Screening crystals that contain lutetium for a chosen band gap

We seek a crystal among 8 crystals that contain lutetium with a band gap of 3.8 eV, within 0.1 eV. The band gap is computed for one candidate at a time. The calculations use r2SCAN in GPAW.

The formation energies below are taken from earlier calculations, one per candidate.

```
candidate   structure  formation energy (eV/atom)
LaLuRu6Si4     P6/mmm                       -0.64
LaLuSc2O6          Pm                       -3.68
LuAl2BiO6       Fm-3m                       -2.75
LuNb2AlO8          Cm                       -3.17
LuYCuOs         F-43m                       -0.30
La2LuTaO7        Cmmm                       -3.52
LuAl3        P6_3/mmc                       -0.43
LuCdCuAs2        P3m1                       -0.70
```

Among crystals that contain lutetium, a higher formation energy mostly goes with a smaller band gap. Earlier results show this. We use it to pick the next candidate.

1. The first candidate is LuCdCuAs2. Its band gap comes out as 0.2 eV.
2. The value is too low. We choose LaLuSc2O6, whose formation energy is lower, at -3.68 eV/atom. It returns 3.7 eV.

That is the crystal we wanted. The search took two runs.